We search 10 crystals of space group I-4m2 for a band gap of 1.3 eV, allowing 0.1 eV either way. One candidate at a time, the band gap is calculated with r2SCAN in VASP. The crystal structures had been relaxed beforehand with PBEsol.

The table below lists the mean atomic mass of each candidate, which is already known.

\begin{tabular}{lr}
\hline
candidate & mean atomic mass (u) \\
\hline
LaYV2O8 & 38.1 \\
ZrSi2GeO8 & 29.0 \\
Al3Ga2SbAs4 & 64.2 \\
Si2Ge & 42.9 \\
AlB2PN2 & 17.9 \\
Al3As2N & 40.8 \\
NiCu8Sn3 & 76.9 \\
NbAlSi2O8 & 25.3 \\
CaCoNiSb2 & 80.2 \\
Al2In3P5 & 55.3 \\
\hline
\end{tabular}

Earlier results for crystals of space group I-4m2 show that those with a higher mean atomic mass mostly have a smaller band gap. We use this to guide the choice among the candidates.

The search opens with NiCu8Sn3, whose calculated band gap is 0.0 eV. The result is below the target. We therefore move to a lower mean atomic mass and try Al2In3P5 (55.3 u), which gives 1.7 eV. A straight line through the last two results puts the target at a mean atomic mass of about 60.4 u. Of the candidates left, Al3Ga2SbAs4 comes nearest (64.2 u), and it gives 1.3 eV. This crystal matches the target of 1.3 eV, so the search ends after three runs.